Density of states near the Fermi level as a selection criterion for crystals that contain platinum

From a set of 12 crystals that contain platinum, a crystal with a density of states near the Fermi level of 0.25 states/eV per atom is sought, with a tolerance of 0.06 states/eV per atom. The density of states near the Fermi level is computed for one candidate at a time using WC in SIESTA. Values of the mean nearest-neighbour distance from earlier calculations are available for each candidate and are shown in the table below.

| candidate | structure | mean nearest-neighbour distance (Å) |
|---|---|---|
| MnFeCo3Pt3 | R-3m | 2.618 |
| Ni2Pt2Si3Ge | Pm | 2.336 |
| GaPt2Sb | Pmn2_1 | 2.603 |
| AlAgPtRu2 | I4mm | 2.624 |
| VPt | CsCl type | 2.680 |
| LiIn3Pt2 | R3m | 2.694 |
| TiPt4Si3 | Pm | 2.437 |
| Au2PtSnO4 | P-3m1 | 2.097 |
| InPt3 | Cu3Au type | 2.835 |
| PdPt3 | Cu3Au type | 2.765 |
| FeCoNiPt | Pmmm | 2.550 |
| FePt | CsCl type | 2.618 |

Among crystals that contain platinum, a larger mean nearest-neighbour distance has mostly been found together with a higher density of states near the Fermi level in earlier results, and the search is directed accordingly.

The search begins with AlAgPtRu2. Its density of states near the Fermi level is calculated to be 1.16 states/eV per atom. Since the result exceeds the target, the next candidate should have a smaller mean nearest-neighbour distance. Ni2Pt2Si3Ge, at 2.336 Å, is selected and yields 0.26 states/eV per atom. This crystal is therefore the one sought, and the search ends after two runs.